Selecting from crystals of space group C2/m by mean nearest-neighbour distance

Which of 11 crystals of space group C2/m has a mean nearest-neighbour distance of 3.1925 Å, to within 0.0500 Å? Each candidate is calculated in turn with MACE-MPA-0 in MACE.

Each candidate's mean atomic mass is available beforehand and is given in the table.

```
candidate  mean atomic mass (u)
La2Ta2O9                     60
Pb5Te2Se3                   153
Ag3AuSn4                    124
GaAuTe2                     130
Sr2LaTaP4                    77
LiBiO3                       53
Hf2VWO8                      60
V4Ag2O11                     35
NaIn                         69
Mn4ZnO8                      32
Ta2Nb2CN3                    75
```

For crystals of space group C2/m, previous results suggest that the mean nearest-neighbour distance is mostly larger when the mean atomic mass is higher, and the candidates are chosen with this in mind.

1. Mn4ZnO8 is tried first and gives 1.9852 Å.
2. The result falls short of the target, so a crystal with a higher mean atomic mass is needed. Ag3AuSn4, with 124 u, gives 2.8481 Å.
3. Too low, so Pb5Te2Se3 is chosen next for its higher mean atomic mass of 153 u. Its result is 3.1447 Å.

That matches the target of 3.1925 Å, and the search stops after three runs.